### Identifying a crystal with the target minimum direct gap among crystals that contain lead

To find a minimum direct gap of 0.702 eV within 0.100 eV among 11 crystals that contain lead, candidates are calculated one at a time with PBEsol in VASP 6.6.1.

The table lists the volume per atom of each candidate from previous calculations.

| candidate | structure | volume per atom (Å³) |
|---|---|---|
| SrHf2PbS6 | Amm2 | 22.94 |
| HfTi2Pb3O9 | Pm | 12.99 |
| Zn4PbSeS4 | R3m | 22.22 |
| BaZr2PbO6 | P4mm | 14.49 |
| V2Pb3O8 | C2 | 14.87 |
| Cd5PbS6 | P3m1 | 26.23 |
| MgPb2Se2S | Immm | 25.08 |
| ZrFe2PbO6 | R3 | 11.71 |
| CdPb3Se4 | C2/m | 26.85 |
| Pb2TeSe | P-4m2 | 42.62 |
| WGe3Pb3O12 | R3 | 17.12 |

For crystals that contain lead, earlier results indicate that the minimum direct gap is mostly smaller where the volume per atom is larger. This guides the choice. WGe3Pb3O12 comes first and gives 3.690 eV. Since the result is too high, we turn to a larger volume per atom and take Pb2TeSe (42.62 Å³). It gives 0.686 eV. This result is within tolerance of the target, so this is the crystal sought.